The search covers 8 films with (111) faces that contain platinum, looking for a surface energy of 1.4 J/m² within 0.1 J/m², and each candidate is calculated individually with EAM in LAMMPS 22 Jul 2025.

Here are the values of mean nearest-neighbour distance for the candidates, all from earlier calculations:

| candidate | crystal structure | film | mean nearest-neighbour distance (Å) |
|---|---|---|---|
| Ag3Pt(111) | Cu3Au type | 4.6 Å | 2.684 |
| Au3Pt(111) | Cu3Au type | 9.3 Å | 2.751 |
| Al2Pt(111) | antifluorite | 13.6 Å | 2.535 |
| Pt(111) | fcc | 9.0 Å | 2.682 |
| AuPt3(111) | Cu3Au type | 9.3 Å | 2.703 |
| AgPt3(111) | Cu3Au type | 4.5 Å | 2.618 |
| Fe3Pt(111) | Cu3Au type | 10.6 Å | 2.503 |
| PdPt3(111) | Cu3Au type | 4.6 Å | 2.638 |

For films with (111) faces that contain platinum, earlier results show that the surface energy is mostly lower where the mean nearest-neighbour distance is larger, so the search follows that trend. Ag3Pt(111) was calculated first and gives a surface energy of 1.2 J/m². The result is too low, so a crystal whose mean nearest-neighbour distance is smaller comes next. That is PdPt3(111) (2.638 Å), which gives 2.0 J/m². A straight line through the last two results puts the target at a mean nearest-neighbour distance of about 2.673 Å. Of the remaining candidates, Pt(111) comes closest at 2.682 Å, and it gives 1.4 J/m². This is the one we were after, which ends the search after three runs.